We determine the biaxial strain in the (001) plane at which the strain normal to the plane of Ta3VO10 (Pm) reaches -2.426 % within 0.200 %, using r2SCAN calculations in VASP. Runs are available at -3, -1.5, +1.5 and +3 % and at no intermediate values.

The first run, at -1.5 %, gives 1.234 %. Physical reasoning sets the next step: a crystal that is stretched in a plane usually gets thinner across it. As the value is too high, the search continues at +3 % and obtains -2.358 %. This value is within the tolerance, and the search stops here after two runs.